At which pressure does InBi3S6 (R3m) reach a mean nearest-neighbour distance of 2.725 Å, within 0.001 Å? I worked this out with LDA calculations in SIESTA. Keep in mind that the calculations can only be done at 0, 0.5, 1 and 1.5 GPa.

The run at 1.5 GPa came first, with 2.714 Å. With the current value too low, and given that pressure usually brings the atoms closer together, the sensible next step was 1 GPa. It produced 2.718 Å. A linear estimate from the last two runs gives about 0.12 GPa. Running at 0 GPa, the nearest setting available, gave 2.725 Å. That was close enough, so the search ended after three runs.